Which of 10 crystals that contain sulfur has a Debye temperature of 277 K, to within 6 K? To answer this, the Debye temperature is calculated candidate by candidate with Stillinger-Weber, using LAMMPS 22 Jul 2025. To guide the search, we use the mean atomic mass, which is known for each candidate and is shown below.

| candidate | structure | mean atomic mass (u) |
|---|---|---|
| ZnCd2HgSe2S2 | Pm | 89.11 |
| Hg4TeSe2S | P-42m | 140.00 |
| CdHg2S3 | Imm2 | 101.63 |
| Zn4Cd2Te3S3 | Cm | 80.44 |
| Zn4SeS3 | P3m1 | 54.58 |
| Zn2CdHgSe2S2 | P3m1 | 83.23 |
| Zn3CdTeS3 | P3m1 | 66.54 |
| Zn5Hg3SeS7 | P3m1 | 77.00 |
| Zn5HgSe2S4 | Cm | 67.81 |
| Hg6TeSe4S | P3m1 | 139.92 |

The choice of candidate follows a trend seen in earlier results for crystals that contain sulfur: where the mean atomic mass is higher, the Debye temperature is mostly lower.

We begin with CdHg2S3, and the calculation gives 237 K. The result is below the target, so we continue with Zn4Cd2Te3S3, a candidate with a lower mean atomic mass (80.44 u), and obtain 272 K. The crystal therefore matches the target within the tolerance and is the one the search was looking for.